Which biaxial strain in the (001) plane gives TiPtSi (Pnma) a volume per atom of 14.595 Å³, within 0.020 Å³? We find out by calculation with r2SCAN in the unnamed code. Runs are available only at -0.8, 0, +0.8 and +1.6 %.

The search starts at 0 %, which gives 14.748 Å³.

At this point the value is too high. A known fact helps here: stretching a crystal usually gives it more volume. It points the search toward −0.8 %. The value for −0.8 % is 14.603 Å³. This meets the target within the tolerance. The search took two runs.